The aim is to find, among 15 crystals that contain palladium, one with an elastic constant C44 of 45.69 GPa, within 4.00 GPa. Candidates are calculated one at a time with PET-OMat-S in UPET.

Each candidate's volume per atom, known from earlier calculations, is given in the following table.

| candidate | structure | volume per atom (Å³) |
|---|---|---|
| PdPt3Bi8 | R-3 | 26.600 |
| Co6Pd | P-3m1 | 11.598 |
| AgPd2Ge | Heusler | 15.971 |
| AgPd2Sn2 | P3m1 | 20.142 |
| MnFeNi4Pd2 | P4/mmm | 12.450 |
| Pd4Se3S5 | R3 | 18.725 |
| FeCo2Pd | P4/mmm | 12.339 |
| HgPd2Se3 | P-3m1 | 21.983 |
| PdSi | P2_13 | 14.515 |
| MnCoNi3Pd3 | P-4m2 | 12.944 |
| Li2AlPd | F-43m | 14.171 |
| Mg2Pd | P6_222 | 19.246 |
| InPdSn | P3m1 | 22.185 |
| Co3Ni2Pd2 | I4mm | 12.184 |
| Mg7Pd3 | Im-3m | 20.317 |

Among crystals that contain palladium, a larger volume per atom has mostly gone with a lower elastic constant C44 in earlier results. The search uses this as a guide.

MnFeNi4Pd2 is the first candidate. Its elastic constant C44 is 117.44 GPa. Mg7Pd3 follows, as its volume per atom of 20.317 Å³ is larger and the last result was too high. The result is 17.33 GPa. From a linear estimate through the last two results, the target lies near a volume per atom of 18.088 Å³. The closest remaining candidate is Pd4Se3S5, at 18.725 Å³, giving 12.22 GPa. Contrary to the rule of thumb, the value for Pd4Se3S5 is further from the target, so more than volume per atom matters. The search proceeds. PdSi follows, as its volume per atom of 14.515 Å³ is smaller and the last result was too low. The result is 21.69 GPa. Since the result is too low, MnCoNi3Pd3 is chosen for its smaller volume per atom (12.944 Å³). It gives 94.99 GPa. Using a straight line through the last two results, the target volume per atom is about 14.001 Å³. Among the remaining candidates Li2AlPd is closest, at 14.171 Å³, and yields 44.98 GPa. That value lies within the tolerance, and the search among crystals ends here after six runs.